**A target band gap among crystals with the cubic perovskite structure**

Which of 11 crystals with the cubic perovskite structure has a band gap of 2.22 eV, within 0.10 eV? The band gap is calculated with rSCAN in Quantum ESPRESSO 7.5 for one candidate at a time. Before these calculations, all structures were relaxed with r2SCAN. The mean atomic mass of each candidate is already known and is listed below.

| candidate | mean atomic mass (u) |
|---|---|
| BaZrO3 | 55.3 |
| KTaO3 | 53.6 |
| YAlO3 | 32.8 |
| CsNbO3 | 54.8 |
| CaTiO3 | 27.2 |
| CaHfO3 | 53.3 |
| CsCdBr3 | 97.0 |
| CsNbS3 | 64.4 |
| SrTiO3 | 36.7 |
| BaTiO3 | 46.6 |
| RbCdBr3 | 87.5 |

Within crystals with the cubic perovskite structure, earlier results link a higher mean atomic mass to a smaller value of band gap in most cases. The candidates are chosen accordingly. The search starts with RbCdBr3, whose band gap comes out as 1.18 eV. To raise the value, the next candidate is CsNbS3, with a lower mean atomic mass of 64.4 u. Its result is 0.00 eV. The value for CsNbS3 departs from the expected trend and moves away from the target. This shows that the mean atomic mass is not the sole influence. The search continues. To raise the value, the next candidate is CaTiO3, with a lower mean atomic mass of 27.2 u. Its result is 2.45 eV. The last two results, joined by a straight line, point to a mean atomic mass of about 30.7 u. YAlO3, with 32.8 u, is the closest remaining candidate and gives 3.42 eV. With YAlO3, the result moved away from the target. The mean atomic mass is therefore not all that counts, and further candidates are needed. To bring the value down, the next candidate is KTaO3, with a higher mean atomic mass of 53.6 u. Its result is 2.26 eV. With this result the search for a crystal matching 2.22 eV is complete.